The target is a volume per atom of 15.289 Å³ (within 0.030 Å³) for TiPd (Pmma). Calculations with r2SCAN in the unnamed plane-wave code locate the required biaxial strain in the (100) plane. Within this study, simulations are restricted to -1.2, 0, +1.2 and +2.4 %.

We start at +1.2 % and obtain 15.627 Å³. The value so far is too high. Since stretching a crystal usually gives it more volume, the next run uses 0 % and gives 15.440 Å³. Next comes -1.2 %, the setting closest to the linear estimate of about -1.0 %. It gives 15.277 Å³. The result agrees with the target of 15.289 Å³ within the tolerance, and the search is complete.

All runs described above are listed below in the order in which they were performed.

\begin{tabular}{lr}
\hline
strain (\%) & volume per atom (Å³) \\
\hline
1.2 & 15.627 \\
0 & 15.440 \\
-1.2 & 15.277 \\
\hline
\end{tabular}